### On the pressure required for a chosen maximum zone-centre phonon frequency without LO shift in LiAlO2 (R-3m)

At which pressure does the maximum zone-centre phonon frequency without LO shift of LiAlO2 (R-3m) come to 721 cm⁻¹, within 2 cm⁻¹? This question is addressed by PBE calculations performed with VASP. No settings other than 0, 3, 6 and 12 GPa were included in the calculations.

An initial run at 0 GPa yields 703 cm⁻¹. The starting setting lay at the end of the available range and produced a value that was too low. Only settings on one side are thus admissible, and 3 GPa, tested next, gives 712 cm⁻¹. A linear estimate based on the last two runs places the target near 6.0 GPa. The closest setting available is 6 GPa, which yields 720 cm⁻¹. This value meets the target within the tolerance, and no further calculations are required.